Our question: which of 11 crystals of three elements has a longitudinal speed of sound of 8.4 km/s, within 0.2 km/s? We calculate the longitudinal speed of sound for one candidate at a time, with PET-OMAD-S in UPET 0.3.1. Earlier calculations give the mean nearest-neighbour distance of each candidate. They are listed below.

| candidate | structure | mean nearest-neighbour distance (Å) |
|---|---|---|
| Ta6GaPt | Pm-3 | 2.63 |
| La2WO6 | Ccce | 2.06 |
| Zn2TeS | R3m | 2.40 |
| GeBiTe2 | R-3m | 3.01 |
| LaScO3 | P-6m2 | 2.20 |
| Cd4HgS5 | I-4m2 | 2.53 |
| NbVC2 | Fd-3m | 2.12 |
| Cs3KCl4 | Pm-3m | 3.39 |
| HfTi2B6 | R-3m | 1.97 |
| K4BrF3 | Pm-3m | 2.90 |
| Li2HF | C2/m | 1.99 |

For crystals of three elements, past results show a trend. When the mean nearest-neighbour distance is larger, the longitudinal speed of sound is mostly lower. We let this guide the search.

First up: LaScO3. We get a longitudinal speed of sound of 6.5 km/s.

Since the value is too low, a crystal with a smaller mean nearest-neighbour distance is chosen next. This is HfTi2B6, with 1.97 Å, and it gives 8.7 km/s.

Draw a straight line through the last two results. It puts the target at a mean nearest-neighbour distance of about 2.00 Å. Of the candidates left, Li2HF comes nearest, at 1.99 Å. It gives 8.3 km/s.

The search ends here. Li2HF comes out at 8.3 km/s, which meets the target of 8.4 km/s.